Screening crystals that contain sulfur for a target band gap

The task here is to pick out, from 11 crystals that contain sulfur, one with a band gap of 0.773 eV to within 0.030 eV. The band gap is calculated one crystal after another, using HSE06@PBE in GPAW. The geometries used here were relaxed with rVV10 first.

Known mean atomic mass for all candidates:

```
candidate      structure  mean atomic mass (u)
Sn2SeS              Amm2                  87.1
Ge3Sn3Te3SeS2         Cm                  91.7
Ge2Pb2TeSe2S          Pm                 109.7
Sn4TeSeSO             Pm                  91.2
Pt4Se3SO4           P3m1                  92.8
Ge2Sn2TeSe2S          Pm                  87.5
W2SeS3              P3m1                  90.5
W2MoS6                Cm                  72.9
WMoS4              P-6m2                  68.0
WS2                  R3m                  82.7
ZrSeS               P3m1                  67.4
```

Guide for the choice: in earlier results for crystals that contain sulfur, those with a higher mean atomic mass mostly have a smaller band gap.

Candidate 1 is Sn4TeSeSO, with a band gap of 0.467 eV. Too low. Going to a lower mean atomic mass, I picked WS2 (82.7 u), which gives 1.498 eV. A linear estimate from the two most recent results suggests a mean atomic mass of approximately 88.7 u. The nearest remaining candidate is Ge2Sn2TeSe2S, with 87.5 u, which yields 0.760 eV. This crystal fits the target of 0.773 eV. The search ends here.